The task was to set the biaxial strain in the (0001) plane so that Y2C (R-3m) had a mean nearest-neighbour distance of 2.4689 Å, within 0.0020 Å. Calculations with PBE in SIESTA 5.4.2 answered it. The answer had to come from runs at -3, -2, -1 and 0 %. Those were the only settings allowed.

First we tried 0 %. That gave 2.4822 Å. The current value was too high. The next step followed from the fact that stretching a crystal usually moves its atoms apart. We chose -2 %. It gave 2.4543 Å. The linear estimate from the last two runs was about -1.0 %. The nearest setting we could use was -1 %. There the value was 2.4682 Å. That fell within the tolerance. No further run was needed.